### Tuning the mean nearest-neighbour distance of YSc2InN4 (Pmm2) through the biaxial strain in the (001) plane

The question is at what biaxial strain in the (001) plane the mean nearest-neighbour distance of YSc2InN4 (Pmm2) equals 2.287 Å, give or take 0.002 Å. Each run is an rSCAN calculation in VASP 6.6.1. Calculations can be done at -2, -1, 0, +1 and +2 % and at no other setting.

Run one is at 0 % and yields 2.275 Å. We are too low at the moment. Since stretching a crystal usually moves its atoms apart, +2 % is the sensible next step. It comes out at 2.296 Å. Drawing a straight line through the last two results gives roughly +1.1 %. The nearest setting we can use is +1 %, and it gives 2.286 Å. Close enough to the target of 2.287 Å. The search ends after three runs.

Here are the runs from this text, listed in order.

```
strain (%)	mean nearest-neighbour distance (Å)
0	2.275
2	2.296
1	2.286
```